This section searches for the strain along [001] under uniaxial stress that gives Ba2ZrSnO6 (P4/mmm) a density of 6.52 g/cm³, within 0.01 g/cm³, using PET-OMat-S in UPET. Runs are limited to -3, -2, -1 and 0 %, and no other setting can be chosen.

A first run at 0 % yields 6.45 g/cm³. The next run uses -2 %. It was chosen because the value so far is too low and because stretching a crystal usually lowers its density. The result is 6.52 g/cm³. With that, the target is reached within the tolerance and the workflow stops.